**Adjusting share of Rb replaced by K to bring RbNaTe (half-Heusler) to a target volume per atom**

Target for RbNaTe (half-Heusler): a volume per atom of 41.3 Å³, within 0.2 Å³. I vary the share of Rb replaced by K and calculate each setting with SevenNet-0+D3(BJ) in SevenNet 0.13.0. Runs are possible at 0, 25, 75 and 100 % only, so I have to work with those points.

I start at 100 %, which gives 37.9 Å³. Result of the first run too low, and that run used the extreme setting at its end of the range. So I can only move one way. 25 % gives 40.5 Å³. Drawing a straight line through the last two results, I expect the target near 2 %. I run the closest setting, 0 %, and get 41.4 Å³. 0 % meets the target: 41.4 Å³, after three runs.

I list the runs above again in the table, in the order in which they were made.

| share replaced (%) | volume per atom (Å³) |
|---|---|
| 100 | 37.9 |
| 25 | 40.5 |
| 0 | 41.4 |